## Searching over the strain along [11-20] under uniaxial stress for a wanted uniaxial stress in MnCo (R-3m)

We look for the strain along [11-20] under uniaxial stress that brings the uniaxial stress of MnCo (R-3m) to 4.1 GPa (tolerance 0.5 GPa), calculating with MACE-MPA-0 in MACE. Calculations can be done at -2, -1, +1 and +2 % and at no other setting.

The search begins at -2 %, with a result of -5.9 GPa. The value so far is too low. Since more stretching needs more tensile stress, the next setting to try is -1 %. It gives -2.8 GPa. A straight line through the last two runs reaches the target at about +1.2 %. The nearest available setting is +1 %, which gives 2.4 GPa. The linear estimate from the last two runs is about +1.7 %. The closest available setting is +2 %, and it gives 4.4 GPa. This meets the target, and we stop.